A target bulk modulus among crystals of four elements

The search here runs through 11 crystals of four elements, looking for a bulk modulus of 71.9 GPa within 5.0 GPa. Each candidate is calculated in turn with PBE, using VASP. Earlier calculations already give the mean nearest-neighbour distance of each candidate, as the table shows.

```
candidate	mean nearest-neighbour distance (Å)
ZnCdSeS (Pmm2)	2.463
AlB3Sb2P2 (Amm2)	2.136
TiSiN2O (P2_1)	1.722
Zn6Te2Se3S (P3m1)	2.484
Li3LaSbP (P3m1)	2.718
GaIn2Sb2As (Imm2)	2.658
MgHg3Te2S2 (P3m1)	2.651
CaTiTeO2 (P3m1)	2.222
Sc2AlInN4 (Cm)	2.173
Si3Ge2SnN8 (Pm)	1.792
KAgGeF6 (F-43m)	2.040
```

Earlier results for crystals of four elements show that those with a larger mean nearest-neighbour distance mostly have a lower bulk modulus, which helps guide the choice. First up is Zn6Te2Se3S, with a result of 52.2 GPa. Below the target, then. Next in line is CaTiTeO2, chosen for its smaller mean nearest-neighbour distance of 2.222 Å, and it gives 84.6 GPa. Since the value is above the target, ZnCdSeS follows, its mean nearest-neighbour distance of 2.463 Å being larger. It returns 55.3 GPa. In the end, no crystal turned up. Between 2.222 Å and 2.463 Å is where the mean nearest-neighbour distance of the sought crystal ought to fall, according to both the rule behind the search and the values obtained so far, but every candidate not yet tried lies outside that band. The best near miss was CaTiTeO2, at 84.6 GPa.